VSe (Cmcm): setting the lattice parameter a by pressure

Search log for VSe (Cmcm): which pressure gives a lattice parameter a of 3.7360 Å, with a tolerance of 0.0050 Å? Each point is a PBEsol calculation in VASP. We can run at 0, 2, 4 and 8 GPa, with nothing in between.

Run 1, at 0 GPa, comes out at 3.7809 Å.

With the value too high and the fact that pressure usually shortens the lattice parameters, 2 GPa is the next setting to run. It yields 3.7521 Å.

Drawing a straight line through the two latest results puts the target at about 3.1 GPa, so 4 GPa is used as the nearest available setting. Result: 3.7250 Å.

Search ends without a match. The target of 3.7360 Å lies between the results for 2 GPa and 4 GPa, which are neighbouring settings, but neither is within tolerance. Closest is 4 GPa at 3.7250 Å. A straight line between the two results reaches the target at about 3.2 GPa.